We screen 13 crystals of four elements for a longitudinal speed of sound of 4.865 km/s, within 0.200 km/s, calculating one candidate after another with PET-OMAD-S in UPET. Earlier calculations provide the volumes per atom below for the candidates.

| candidate | structure | volume per atom (Å³) |
|---|---|---|
| MgGeAsP | I2_12_12_1 | 23.2 |
| TiNbSi2Ge2 | F222 | 14.9 |
| WSnTeSe3 | C2/m | 27.0 |
| Si5Ge4Sn3C4 | P3m1 | 17.4 |
| Cu2HgPbTe4 | I-42m | 30.4 |
| BaSrBrN | P2/m | 26.4 |
| SnPb2Te2S | P-3m1 | 30.0 |
| TiTa2Nb2C5 | Cm | 10.8 |
| AlGa2In2Sb5 | C222 | 31.0 |
| ZnPbAsP | I2_12_12_1 | 24.8 |
| YSc2InN4 | I4/mmm | 12.4 |
| Mg2Cd2SeS3 | Cm | 24.5 |
| Ga3In4As2P5 | R3m | 23.9 |

The choice is guided by earlier results for crystals of four elements: where the volume per atom is larger, the longitudinal speed of sound is mostly lower.

ZnPbAsP comes first and gives 3.677 km/s. The value is below the target. A candidate with a smaller volume per atom, Si5Ge4Sn3C4 at 17.4 Å³, gives 5.665 km/s. This is too high, so a crystal with a larger volume per atom is next: MgGeAsP, at 23.2 Å³. It gives 5.128 km/s. Since the value exceeds the target, Mg2Cd2SeS3 follows, with a larger volume per atom (24.5 Å³) and a result of 4.455 km/s. A linear estimate from the last two results gives a volume per atom of about 23.7 Å³. The closest remaining candidate, Ga3In4As2P5 at 23.9 Å³, yields 4.771 km/s. The result meets the target of 4.865 km/s within tolerance, and the search ends with this crystal after five runs.